**Lattice parameter a of Cr3Si (Pm-3n) as a function of pressure, and where it meets the target**

Using PBE in Quantum ESPRESSO 7.5, I looked for the pressure that brings the lattice parameter a of Cr3Si (Pm-3n) to 4.4866 Å, to within 0.0040 Å. I should say that runs are possible at 0, 4, 8 and 16 GPa and at nothing in between.

The first run, at 16 GPa, gave 4.4331 Å. Up to now the value is too low. It is known that pressure usually shortens the lattice parameters. Following that, the search moves on to 4 GPa, where the result is 4.4947 Å. The results at 4 GPa and 16 GPa bracket the target, so the next run was at 8 GPa. It gave 4.4728 Å. Neither 4 GPa nor 8 GPa gives a result within the tolerance, although they are neighbouring settings and 4.4866 Å lies between their results. Of the two, 4 GPa comes closest, at 4.4947 Å. Drawing a straight line between the two results puts the target at about 5.5 GPa.